For AgHgPd2 (C2/m), the biaxial strain in the (010) plane was sought at which the mean nearest-neighbour distance equalled 2.7961 Å to within 0.0040 Å. All runs used r2SCAN in the unnamed code. Runs were restricted to -2, -1, 0, +1 and +2 %.

A first calculation at 0 % returned 2.8195 Å. It was known that stretching a crystal usually moves its atoms apart. As the current value was too high, the search moved to -1 %, which gave 2.7969 Å. At -1 %, the value of 2.7969 Å was within tolerance, and the search ended after two runs.